At which pressure does the mean nearest-neighbour distance of VPbSO2 (P4/mmm) reach 2.1847 Å, within 0.0020 Å? We answer this with calculations using PBE in VASP 6.6.1. Runs are available at 0, 3, 6 and 9 GPa and at no other settings.

We start at 0 GPa and get 2.2173 Å. It helps to recall that pressure usually brings the atoms closer together. With the value too high, this points us toward 6 GPa, which gives 2.1851 Å. This is within the tolerance of the target, so the search ends here after two runs.